Using PET-OMat-S in UPET, I searched for the pressure that gives CaO (rock salt) a mean nearest-neighbour distance of 2.3699 Å, within 0.0040 Å. Only the settings 0, 3, 6 and 9 GPa can be calculated here.

Starting at 0 GPa, I get 2.4199 Å. So far the result is too high, and pressure usually brings the atoms closer together. I therefore tried 6 GPa next and got 2.3789 Å. That moved in the right direction but fell short, so the next run is at 9 GPa, further on, with 2.3604 Å. I could not find a setting within the tolerance. 6 GPa and 9 GPa are adjacent settings whose results bracket 2.3699 Å, yet both miss it. 6 GPa comes closest, at 2.3789 Å. Interpolating linearly between them puts the target at about 7.5 GPa.

Here is the complete set of runs, in the sequence in which I performed them.

```
pressure (GPa)  mean nearest-neighbour distance (Å)
0                                            2.4199
6                                            2.3789
9                                            2.3604
```